**Screening crystals that contain magnesium for a chosen band gap**

Which of 9 crystals that contain magnesium has a band gap of 1.21 eV, within 0.10 eV? To answer this, we calculate the band gap of one candidate after another with PBE in GPAW 26.7.0. Earlier calculations provide the formation energy for every candidate. These values are collected below.

| candidate | structure | formation energy (eV/atom) |
|---|---|---|
| Mg3CdHgSe5 | Imm2 | -0.923 |
| Mg10AlBi | C2 | -0.009 |
| BaMg2AsP | P4mm | -0.880 |
| BaSrMgWO6 | F-43m | -2.720 |
| MgSnBi2 | R3m | 0.006 |
| MgTi2PbO6 | I4mm | -2.514 |
| MgPtAs2 | R3m | -0.100 |
| MgCdCo2O4 | Pm | -1.168 |
| K2MgCl4 | I4/mmm | -1.966 |

Among crystals that contain magnesium, a higher formation energy has mostly gone together with a smaller band gap in earlier results. We use this tendency to choose among the candidates. Starting with K2MgCl4, we obtain 4.77 eV. This is too high, so a crystal with a higher formation energy is taken next: MgSnBi2, with a formation energy of 0.006 eV/atom. It gives 0.00 eV. The result falls short of the target. We therefore turn to BaMg2AsP, whose formation energy is lower at -0.880 eV/atom, and obtain 1.13 eV. This meets the requirement, and the search is complete after three runs.